## Finding the pressure that gives NiCu2Pt (C2/m) the right mean nearest-neighbour distance

The question is which pressure gives NiCu2Pt (C2/m) a mean nearest-neighbour distance of 2.5471 Å, within a tolerance of 0.0010 Å. Each step is a calculation with PET-OMat-S, carried out in UPET 0.3.1. Because runs can only be performed at 0, 1.5, 3 and 4.5 GPa, the question comes down to choosing among these settings.

To begin with, a run at 4.5 GPa gives 2.5326 Å.

It is known that pressure usually brings the atoms closer together. Since the value found so far is too low, the search shifts accordingly to 1.5 GPa, where the result is 2.5467 Å. That is within the tolerance, so the search ends there, after two runs.